A strain normal to the plane of -2.376 %, within 0.200 %, is targeted for Pb8TeSe7 (C2/m) by varying the biaxial strain in the (100) plane. All runs were made in GPAW 26.7.0 with PBEsol. Runs can only be performed at the following settings: -2, -1, +1 and +2 %.

The initial run was done at -2 % and yields 2.217 %. The value so far is too high. Since a crystal that is stretched in a plane usually gets thinner across it, the next run uses -1 %, which gives 1.127 %. A straight line through the last two runs reaches the target at about +2.2 %. The nearest available setting is +2 %, which gives -2.334 %. The target of -2.376 % is thus met within tolerance, and the search stops here.